The aim of this series is to determine at which biaxial strain in the (0001) plane the minimum direct gap of Li2ZrTeO6 (R3) reaches 3.20 eV, within 0.01 eV. Calculations with PBE in VASP 6.6.1 are used to answer this. The available settings are limited to -1.6, -0.8, 0, +0.8 and +1.6 %, and calculations at intermediate values are not possible.

The initial run was made at 0 % and produced 3.17 eV.

As the value is too low and the direction of the dependence is not yet known, a second run followed at +1.6 %, with the result 3.09 eV.

A linear estimate from the last two results places the target at about -0.60 %. The run was made at -0.8 %, the closest setting available, and yielded 3.20 eV.

This lies within the tolerance of the target, and the search is concluded after three runs.